The aim here is to identify, among 11 crystals that contain phosphorus, a crystal whose band gap equals 0.41 eV within 0.04 eV. Candidates are calculated one after another with PBEsol in GPAW 26.7.0. Relaxation of the crystal structures was carried out in advance with PBE.

The table below gives the mean atomic mass of every candidate, which is known in advance.

```
candidate            mean atomic mass (u)
GaBP2 (R3m)                            36
HfMoP2 (Imm2)                          84
InB7As3P5 (Cm)                         36
NaCrP2S7 (C2)                          33
Al2In2AsP3 (Cm)                        56
AlGa2SbP2 (I-4m2)                      58
Cd3BiP (Cmme)                         115
Al2GaP3 (Cc)                           36
TaCrP2 (Imm2)                          74
K3NbAg6P2S12 (I222)                    54
TaNb2P3 (P-3m1)                        77
```

Among crystals that contain phosphorus, a higher mean atomic mass has in earlier results mostly gone together with a smaller band gap. The search draws on this tendency. Cd3BiP is calculated first and gives 0.00 eV. Being too low, this value points to a crystal with a lower mean atomic mass. TaNb2P3, with 77 u, is calculated next and gives 0.00 eV. This result is too low, so a crystal with a lower mean atomic mass is taken next: AlGa2SbP2, with a mean atomic mass of 58 u. It gives 0.42 eV. This identifies the crystal sought, and the search concludes after three runs.